The biaxial strain in the (100) plane that gives BaTiO3 (Amm2) a chosen strain normal to the plane

We seek the biaxial strain in the (100) plane for which the strain normal to the plane of BaTiO3 (Amm2) equals 1.72 % within 0.20 %. The calculations are done with PBE using VASP. Runs were possible only at the settings -2.4, -1.2, +1.2 and +2.4 %.

The starting point is -1.2 %. It gives 0.83 %. The result so far is too low. It is known that a crystal that is stretched in a plane usually gets thinner across it. The next run therefore uses -2.4 %. It gives 1.69 %. The result falls within the tolerance. In total, the search took two runs.